# Finding a target band gap among crystals of space group P31m

The question is which of 8 crystals of space group P31m has a band gap of 5.032 eV, within 0.080 eV. We calculate the band gap one candidate at a time with WC in SIESTA 5.4.2. The geometries were taken as relaxed with PBE, a different method from the one used for these results.

The mean atomic mass of each candidate is already known and is listed below.

| candidate | mean atomic mass (u) |
|---|---|
| Ga6PN5 | 43.3 |
| In6Sb3AsP2 | 99.3 |
| AlB5N6 | 13.8 |
| Sc5AlN6 | 28.0 |
| AlIn5N6 | 57.1 |
| PtBi2 | 204.3 |
| Ga6P5N | 48.9 |
| AlGa5N6 | 38.3 |

Earlier work on crystals of space group P31m gives a useful rule of thumb: higher mean atomic mass, mostly smaller band gap. That is what steers the next pick.

The first candidate is PtBi2, and its band gap comes out at 0.000 eV. The result is below target, so a lower mean atomic mass is called for. Sc5AlN6 has 28.0 u and comes out at 0.668 eV. Since the value is too low, we try AlB5N6, which has a lower mean atomic mass of 13.8 u. Result: 5.068 eV. This crystal fits the requirement, which wraps up the search after three runs.